Which of 11 crystals of space group Pmc2_1 that contain germanium has a maximum zone-centre phonon frequency without LO shift of 386 cm⁻¹, within 2 cm⁻¹? The maximum zone-centre phonon frequency without LO shift is calculated with SevenNet-0 in SevenNet 0.13.0, one candidate at a time.

Earlier calculations give the following values of bulk modulus for the candidates.

```
candidate,bulk modulus (GPa)
NiPdSiGe,151
Ni4Si3Ge,156
Ni3PtGe4,133
Pd2SiGe,123
PdPtSiGe,131
CoNiSiGe,161
PtRuSiGe,102
Ni2SiGe,148
Ir4Si3Ge,131
Co4Si3Ge,176
CoPtSiGe,137
```

To choose among the candidates, we use what earlier results show for crystals of space group Pmc2_1 that contain germanium: a higher bulk modulus mostly comes with a higher maximum zone-centre phonon frequency without LO shift. For Ni4Si3Ge, the first candidate, the result is 357 cm⁻¹. Since the value lies below the target, we take Co4Si3Ge, whose bulk modulus is higher at 176 GPa. Its result is 385 cm⁻¹. That matches the target 386 cm⁻¹ within the tolerance, and the search ends after two runs.